Control of the biaxial strain in the (001) plane to set the mean nearest-neighbour distance of SrTiO3 (I4/mcm)

At which biaxial strain in the (001) plane does SrTiO3 (I4/mcm) attain a mean nearest-neighbour distance of 2.0919 Å (tolerance 0.0020 Å)? This is addressed with MACE-MPA-0 calculations performed in MACE. Calculations are available only at the following settings: -3, -2, -1 and 0 %.

Starting at -3 %, the calculation returns 2.0825 Å. The current value is too low. Since stretching a crystal usually moves its atoms apart, the next run uses -2 % and gives 2.0923 Å. As this is within tolerance of the target value, no further runs are needed. An interpolated value of about -2.04 % corresponds to exactly 2.0919 Å.